This memo describes a search for the biaxial strain in the (010) plane at which Cd3Ni3Te4 (Pm) has a volume per atom of 21.801 Å³, with a tolerance of 0.040 Å³. The calculations use PBEsol in the unnamed plane-wave code. Calculations are available only at the following settings: -2.4, -1.6, -0.8 and 0 %.

A first calculation at -2.4 % yields 21.463 Å³.

The value so far is too low. Since stretching a crystal usually gives it more volume, the next run uses -1.6 %, which gives 21.675 Å³.

The linear estimate based on the last two runs is approximately -1.12 %. The closest setting that can be used is -0.8 %, and it yields 21.892 Å³.

Although the results for -1.6 % and -0.8 % enclose the target of 21.801 Å³, neither lies within the tolerance, and no setting between them is available. The closest result is 21.892 Å³, obtained with -0.8 %. A linear estimate puts the required setting at about -1.14 %.